The question is at which biaxial strain in the (001) plane the strain normal to the plane of InCuGeSe4 (I-4) reaches −2.39 %, to within 0.20 %. Calculations with CP2K at the PBE+D3(BJ) level are used to answer it. Calculations are, however, available only at -2, -1, +1 and +2 %, so the answer must be drawn from these settings alone.

We begin at +1 %, which gives −1.23 %. +2 % is the setting taken next. The reasoning is straightforward: the value is at present too high, and a crystal that is stretched in a plane usually gets thinner across it. At +2 % the calculation gives −2.46 %. With the target met to within the tolerance, nothing further is required.